At which biaxial strain in the (10-10) plane does the minimum direct gap of ZnS (P6_3mc) come to 1.982 eV, within 0.007 eV? We answer this with PBEsol calculations in GPAW. We can run the calculation at -1, -0.5, 0, +0.5 and +1 %, and at no other setting.

We start at 0 %. The result is 2.094 eV. The value lies above the target. The direction is not yet known. So we try -0.5 %, which gives 2.106 eV. The last step went the wrong way. So the next run is at +1 %, on the other side. It gives 1.980 eV. This matches the target of 1.982 eV within the tolerance. The search ends after three runs.